**Share of Al replaced by Ga needed for a given density in Sc4Al3InN8 (P2/m)**

At which share of Al replaced by Ga does Sc4Al3InN8 (P2/m) reach a density of 5.60 g/cm³, within 0.05 g/cm³? Runs with PBEsol in the unnamed code answer this. The available settings are 0, 33.3, 66.7 and 100 %, and no others can be run.

The starting run, at 33.3 %, yields 5.25 g/cm³.

The value is below target. To find the direction, a second run at 66.7 % gives 5.57 g/cm³.

This result is close enough to 5.60 g/cm³, and the search ends.